### Selecting from crystals that contain oxygen by band gap

The aim is to find which of 11 crystals that contain oxygen has a band gap of 5.79 eV, within 0.20 eV. The band gap is calculated for one candidate at a time with SCAN in GPAW 26.7.0. The calculations use geometries relaxed earlier with PBEsol.

Each candidate's mean atomic mass is known beforehand and is given in the table below.

| candidate | structure | mean atomic mass (u) |
|---|---|---|
| Ti3GeO8 | C2/m | 28.69 |
| BaZrAl2O6 | P4/mmm | 37.85 |
| MgZrAl2O6 | P4/mmm | 26.55 |
| Rb4KNaAu2O2 | P4/mmm | 82.99 |
| GaCuSeO | P3m1 | 57.06 |
| YInSi2O7 | C2 | 33.81 |
| LiCuO2 | C2/m | 25.62 |
| Y2AlGaO6 | R-3 | 37.05 |
| CaCO3 | R-3c | 20.02 |
| HfGeO4 | Cmmm | 52.52 |
| ZnGeO2 | Cmc2_1 | 42.50 |

The candidates are crystals that contain oxygen. For such crystals that contain oxygen, earlier results link a higher mean atomic mass with a smaller band gap in most cases. The choice relies on this link. The first candidate is HfGeO4, with a band gap of 2.15 eV. To bring the value up, CaCO3 is calculated next, with a lower mean atomic mass of 20.02 u. It yields 5.75 eV. The result matches the target of 5.79 eV within the tolerance, so this crystal is the one sought.